Question: which of 10 crystals that contain niobium has a density of 6.14 g/cm³, within 0.10 g/cm³? The density is calculated for one candidate at a time with r2SCAN in the unnamed code.

Listed below is the mean atomic mass of each candidate, known in advance.

```
candidate        structure  mean atomic mass (u)
TiNbRuMo             F-43m                 84.45
CsLiTaNbO6             R3m                 50.97
Ba2Sr3Ta2Nb2O15       P3m1                 55.22
NbAl2               I4/mmm                 48.96
ZrTaNbRu3             P4mm                111.38
TiNbRu2O8             Cmmm                 39.24
K2TaNbO6            P4/mmm                 44.80
NbO2                rutile                 41.63
Ti3NbN4               Pmmm                 36.57
Nb3VC2                P3m1                 58.95
```

For crystals that contain niobium, earlier results link a higher mean atomic mass to a higher density in most cases. The choice of candidates follows that trend.

A first calculation for K2TaNbO6 returns 5.84 g/cm³. Next, CsLiTaNbO6, picked for its higher mean atomic mass of 50.97 u because the last value was too low. It returns 6.22 g/cm³. Target of 6.14 g/cm³ met. This crystal is the one the search was after.